Target: minimum direct gap equal to 2.8 eV within 0.1 eV, among 12 crystals of space group P3m1. Method r2SCAN+rVV10, code VASP, one candidate per run. The input structures are PBEsol-relaxed.

Known beforehand for each candidate is its mean atomic mass:

```json
[
  {"candidate": "Al2GaInN4", "mean atomic mass (u)": 36.82},
  {"candidate": "AlGa5Sb6", "mean atomic mass (u)": 92.18},
  {"candidate": "Cd4TeSeS2", "mean atomic mass (u)": 90.04},
  {"candidate": "AlGa2P3", "mean atomic mass (u)": 43.23},
  {"candidate": "Ca2SbCl", "mean atomic mass (u)": 59.34},
  {"candidate": "AlGa5N6", "mean atomic mass (u)": 38.30},
  {"candidate": "ZrHfTiPb3O9", "mean atomic mass (u)": 72.21},
  {"candidate": "AlGa5P6", "mean atomic mass (u)": 46.79},
  {"candidate": "AlGa5As6", "mean atomic mass (u)": 68.76},
  {"candidate": "AlIn3N4", "mean atomic mass (u)": 53.43},
  {"candidate": "YAlN2", "mean atomic mass (u)": 35.98},
  {"candidate": "ScAuSe2", "mean atomic mass (u)": 99.97}
]
```

Earlier results for crystals of space group P3m1 show that those with a higher mean atomic mass mostly have a smaller minimum direct gap. That guides the choice here.

The first run, for ScAuSe2, gives 0.2 eV. Too low. Moving to a lower mean atomic mass, I ran AlGa5P6 (mean atomic mass 46.79 u) and got 1.8 eV. The result is too low. YAlN2, whose mean atomic mass is 35.98 u and so lower, gives 2.8 eV. This crystal meets the target within the tolerance. Total: three runs.